**Step by step: reaching a chosen minimum direct gap in Al2CdS4 (I-4) by changing the pressure**

At which pressure does the minimum direct gap of Al2CdS4 (I-4) reach 4.13 eV, within 0.01 eV? We answer this with calculations using HSE06@PBE in GPAW. Before these calculations, the crystal structures had been relaxed with a different method, PBEsol. Runs are available at 0, 2, 4 and 6 GPa and at no other settings.

Our starting point is 6 GPa, which gives 4.22 eV. The value from the first run, made at the end of the range, is too high. The remaining settings all lie on one side, so 4 GPa comes next. It yields 4.21 eV. Since the last step helped but fell short, the next run is at 2 GPa, further along. It gives 4.13 eV. This result is close enough to the target, so the search stops after three runs.

For reference, here are all the runs from this section, in the order they were carried out.

```json
[
  {"pressure (GPa)": 6, "minimum direct gap (eV)": 4.22},
  {"pressure (GPa)": 4, "minimum direct gap (eV)": 4.21},
  {"pressure (GPa)": 2, "minimum direct gap (eV)": 4.13}
]
```